Which of 10 crystals that contain silicon has a transverse speed of sound of 1.7 km/s, within 0.1 km/s? The transverse speed of sound is calculated for one candidate at a time with PET-OMAD-S in UPET.

Earlier calculations provide the volume per atom for every candidate, as shown below.

\begin{tabular}{lrr}
\hline
candidate & structure & volume per atom (Å³) \\
\hline
NiIrSi4 & P4/mmm & 14.09 \\
HfPdWSi & Pmmm & 15.60 \\
Si3Ge7 & R3m & 21.81 \\
W2SiC & P4/mmm & 12.91 \\
ZnSiSb2 & P3m1 & 27.26 \\
NiSiGe & half-Heusler & 14.10 \\
SiGe4SnN8 & R3m & 10.20 \\
Ti4PdPt3Si2Sn2 & Cmm2 & 17.93 \\
ZrSiC2 & R3m & 13.22 \\
Ba2Si & Pnma & 36.20 \\
\hline
\end{tabular}

Candidates are selected according to a trend among crystals that contain silicon: earlier results show that a larger volume per atom mostly goes with a lower transverse speed of sound.

NiSiGe is taken first and gives 2.5 km/s. To lower the result, Si3Ge7, with a larger volume per atom of 21.81 Å³, is calculated next: 3.1 km/s. With Si3Ge7 the result moved away from the target, so volume per atom is an imperfect guide. To lower the result, Ba2Si, with a larger volume per atom of 36.20 Å³, is calculated next: 1.7 km/s. It is thus the crystal sought, found after three runs.